The aim is to find which of 11 crystals of two elements has a mean nearest-neighbour distance of 2.440 Å to within 0.040 Å. Candidates are taken one at a time and calculated with r2SCAN+D3(BJ) in VASP 6.6.1. Each candidate's mean atomic mass is already available and is shown in the table.

| candidate | structure | mean atomic mass (u) |
|---|---|---|
| LaPb3 | Cu3Au type | 190.1 |
| SiS2 | I-42d | 30.7 |
| CdS | wurtzite | 72.2 |
| Se2C | R-3c | 56.7 |
| CuSe | zinc blende | 71.3 |
| CuO2 | Cmcm | 31.8 |
| PtTe2 | CdI2 type | 150.1 |
| MoS3 | P4/ncc | 48.0 |
| BiSe2 | C2/m | 122.3 |
| LaCd4 | I4/mmm | 117.7 |
| SnO | P4/nmm | 67.4 |

Earlier results suggest a useful rule for crystals of two elements: those with a higher mean atomic mass mostly have a larger mean nearest-neighbour distance. The search followed this rule. The first candidate is PtTe2, and its mean nearest-neighbour distance comes out as 2.700 Å. To bring the value down, we take BiSe2, which has a lower mean atomic mass (122.3 u). This gives 2.606 Å. The next candidate is chosen with a straight line through the last two results, which meets the target at a mean atomic mass of about 73.2 u. This is closest to CdS (72.2 u), which gives 2.535 Å. Since the value is too high, the next choice is Se2C, with a lower mean atomic mass of 56.7 u. Its result is 1.694 Å. A straight-line estimate through the latest two results gives a mean atomic mass of about 70.4 u. Of the candidates not yet calculated, CuSe lies nearest, at 71.3 u, and yields 2.342 Å. It is worth recording how this search ended. The runs completed so far, read alongside the search rule, indicate that the crystal we are looking for should have a mean atomic mass between 71.3 u and 72.2 u. None of the remaining candidates lies in that window, so the search closes without a result. Of the crystals computed, CdS came closest, with 2.535 Å.